Goal: a formation energy of -2.71 eV/atom, within 0.10 eV/atom. Candidates: 12 crystals that contain barium. Method: LDA in the unnamed plane-wave code, one candidate per run.

Earlier calculations provide the mean nearest-neighbour distance. The table shows it for each candidate.

```
candidate          mean nearest-neighbour distance (Å)
BaSeS (Cc)                                        2.56
BaGe (Cmcm)                                       2.97
BaNbS3 (P6_3/mmc)                                 2.64
Ba2Cl2O (Ibam)                                    2.71
BaSrTiSnO6 (Pmm2)                                 2.09
Ba2Br2O (Ibam)                                    2.77
Ba2I2O (Ibam)                                     2.88
BaTaS3 (P6_3/mmc)                                 2.63
BaLaTi2O6 (Fm-3m)                                 2.11
BaZrTi2O7 (Imma)                                  1.99
BaSr2Co3O6 (C2)                                   2.00
BaGe (P6_3/mmc)                                   3.16
```

Among crystals that contain barium, earlier results link mean nearest-neighbour distance and formation energy. A larger mean nearest-neighbour distance mostly means a higher formation energy. We pick candidates on that basis.

We begin with Ba2I2O and get -2.57 eV/atom.

The result is above the target. We pick a crystal with a smaller mean nearest-neighbour distance. This is Ba2Br2O, at 2.77 Å. It gives -2.76 eV/atom.

This crystal matches the target. The search ends.